## Search for the biaxial strain in the (001) plane that sets the mean nearest-neighbour distance of Si3Ge3SnC (Pm)

At what biaxial strain in the (001) plane does the mean nearest-neighbour distance of Si3Ge3SnC (Pm) reach 2.2261 Å, within 0.0010 Å? Calculations with PBEsol in CP2K are used to answer this. The available settings are limited to 0, +1, +2 and +3 %.

A first calculation at 0 % gives 2.2192 Å. Given that stretching a crystal usually moves its atoms apart and that the present value is too low, the next run uses +2 %. Its result is 2.2344 Å.

A linear estimate from the last two runs places the target near +0.9 %. The closest setting that can be run is +1 %, and it gives 2.2268 Å. With this result inside the tolerance, the search is complete after three runs.